## The biaxial strain in the (100) plane that gives W2Se3S (Cm) a chosen band gap

For W2Se3S (Cm), the band gap depends on biaxial strain in the (100) plane. The aim is a value of 0.911 eV, within 0.020 eV. The calculations are done with PBE+D3(BJ) in GPAW 26.7.0. The settings at which a calculation may be performed are restricted to -3, -1.5, 0, +1.5 and +3 %.

Start at 0 %. The result is 0.866 eV. The result falls short of the target. A second run is needed to find the direction. At +3 % the value is 0.647 eV.

The last step went the wrong way. So the next run is on the other side, at −3 %. It gives 0.962 eV. A linear estimate puts the target near −2.0 %. The nearest setting available is −1.5 %. There the result is 0.908 eV. This is within the tolerance. The search ends here.